## SnGeSiC (R3m): solving for the biaxial strain in the (0001) plane that yields a given volume per atom

We want to find the biaxial strain in the (0001) plane at which SnGeSiC (R3m) has a volume per atom of 18.963 Å³, give or take 0.040 Å³. The runs use PET-OMat-S in UPET 0.3.1. The set of settings that can be run is fixed to -3, -2, -1 and 0 %.

We start at -1 % and get 18.665 Å³. So far the value is too low, and stretching a crystal usually gives it more volume. That points to 0 % as the next setting, and it gives 18.972 Å³.

Since the value is within the tolerance, the workflow stops at this point. An interpolation between the calculated points puts exactly 18.963 Å³ at around -0.03 %.